This search looks for the biaxial strain in the (001) plane that gives Hg4Se3S (P-43m) a strain normal to the plane of -1.23 %, to within 0.30 %. Each run is a Stillinger-Weber calculation in LAMMPS 22 Jul 2025. The possible settings are -2.4, -1.2, +1.2 and +2.4 %. Values between them were not calculated.

The search starts at -2.4 %. This gives 2.92 %. The last result was too high. In general, a crystal that is stretched in a plane usually gets thinner across it. This led to -1.2 % as the next setting, with a result of 1.45 %. The last two runs define a straight line. It meets the target at about +1.0 %. The next run is at +1.2 %, the nearest setting. The result is -1.44 %. This is close enough to the target. The search took three runs in all.